Which pressure gives LiCl (rock salt) the wanted band gap

HSE06 calculations in PySCF 2.15.1 are used to find at which pressure the band gap of LiCl (rock salt) equals 8.67 eV, within 0.02 eV. All calculations start from structures relaxed with r2SCAN. The accessible settings are limited to 0, 3, 6 and 12 GPa, and no intermediate values can be run.

The search starts at 0 GPa, which gives 7.74 eV.

Because the opening run used the extreme setting and fell short of the target, the remaining options all lie on one side of it. Next in line is 6 GPa, with a result of 8.61 eV.

A run further on, at 12 GPa, follows because the last step went the right way but stopped short. It gives 8.71 eV.

Since 6 GPa and 12 GPa are adjacent settings whose results enclose the target of 8.67 eV, no further setting can be tried, and neither result is within the tolerance. The closest value is 8.71 eV, from 12 GPa. By linear interpolation, the target would be reached at about 9.6 GPa.